**Selection among manganese-doped crystals of a crystal with a prescribed change in volume per atom**

A change in volume per atom of -1.35 %, within 0.10 %, is to be found among 11 manganese-doped crystals. Calculations with rev-vdW-DF2 in VASP are carried out for one candidate at a time.

The distance to the site's neighbours of each candidate is known from earlier calculations and is listed in the table below.

| candidate | crystal structure | defect | mean distance to neighbours (Å) |
|---|---|---|---|
| InSe | P6_3/mmc | Mn-doped, cell of 32 atoms | 2.5275 |
| TaCrS4 | P-6m2 | Mn-doped, cell of 24 atoms | 2.3137 |
| LiHO | P4/nmm | Mn-doped, cell of 48 atoms | 2.1534 |
| GeSb4Te7 | P-3m1 | Mn-doped, cell of 36 atoms | 2.8740 |
| Ga2In2Se3S | P3m1 | Mn-doped, cell of 32 atoms | 2.4257 |
| GeSb2Te2Se2 | R3m | Mn-doped, cell of 28 atoms | 2.7218 |
| Ti2TaMoSe8 | Pmm2 | Mn-doped, cell of 24 atoms | 2.4989 |
| CrAlCl2O2 | Pmm2 | Mn-doped, cell of 24 atoms | 2.0200 |
| TiTaTe4 | P-3m1 | Mn-doped, cell of 24 atoms | 2.6955 |
| TiCl3 | P6_3/mcm | Mn-doped, cell of 24 atoms | 2.4892 |
| FeClO | P2/c | Mn-doped, cell of 36 atoms | 1.8769 |

The choice is guided by a trend seen in earlier results for manganese-doped crystals: among them, a larger distance to the site's neighbours mostly goes with a smaller change in volume per atom.

The first candidate is Mn-doped TiCl3, for which a change in volume per atom of 1.58 % is obtained. To lower the result, a crystal with a larger distance to the site's neighbours is required, and Mn-doped GeSb4Te7, with 2.8740 Å, is selected. It gives -1.76 %. If the last two results are joined by a straight line, the target corresponds to a distance to the site's neighbours of about 2.8268 Å. Among the remaining crystals, Mn-doped GeSb2Te2Se2, at 2.7218 Å, lies nearest. It yields -2.65 %. Against the expectation from the rule of thumb, the value for Mn-doped GeSb2Te2Se2 lies further from the target. It follows that the distance to the site's neighbours is not all that matters, and further candidates are examined. Since the value falls short of the target, a candidate with a smaller distance to the site's neighbours is chosen, namely Mn-doped Ti2TaMoSe8 (2.4989 Å). The calculation yields -1.38 %. Since this value lies within the tolerance, the crystal is identified as the one that was sought, four runs having been made in all.